Question: at which strain along [11-20] under uniaxial stress does SiGe (wurtzite) reach a density of 3.90 g/cm³, to within 0.01 g/cm³? The answer comes from Tersoff calculations run in LAMMPS. The available runs cover -2.4, -1.2, 0, +1.2 and +2.4 %, and nothing in between or beyond.

A first calculation at -1.2 % comes out at 3.96 g/cm³. So far the result is too high. We know that stretching a crystal usually lowers its density, so the search moves to 0 %. That run gives 3.93 g/cm³. A straight line through the last two runs reaches the target at about +1.2 %. The nearest available setting is +1.2 %, which gives 3.90 g/cm³. That is within the tolerance, so the search stops here.